The aim here is to find the biaxial strain in the (001) plane at which the volume per atom of Al3InAs3N (Cm) reaches 19.746 Å³, within 0.010 Å³. The calculations use GFN1-xTB in tblite 0.8.0. Calculations were possible only at 0, +1, +2 and +3 %.

We start at 0 %, which gives 19.510 Å³. The value so far is too low. Since stretching a crystal usually gives it more volume, the next setting should lie on the side that corrects this, so we try +2 %, which gives 19.710 Å³. The direction was right, the step too small. At +3 %, further on, the result is 19.766 Å³. The settings +2 % and +3 % are neighbours, and the target of 19.746 Å³ lies between their results, yet neither result falls within the tolerance. The closer of the two is +3 %, with 19.766 Å³. A straight line between the two results reaches 19.746 Å³ at about +2.6 %.

To keep track of them, the runs are listed here in the same order in which they were done.

```
strain (%),volume per atom (Å³)
0,19.510
2,19.710
3,19.766
```